Finding the biaxial strain in the (001) plane that gives Ca3In (Fm-3m) a target volume per atom

The target here is a volume per atom of 31.53 Å³ for Ca3In (Fm-3m), accepted within 0.04 Å³. Runs at different values of the biaxial strain in the (001) plane are calculated with WC in SIESTA 5.4.2 until one meets it. The set of settings for which runs can be carried out is fixed to -2, -1, 0, +1 and +2 %.

The first run, at 0 %, gives 31.00 Å³. So far the value is too low. It is known that stretching a crystal usually gives it more volume, and this points to +2 % as the next setting. The run there returns 31.51 Å³. With this result inside the tolerance, the workflow stops, having used two runs in total.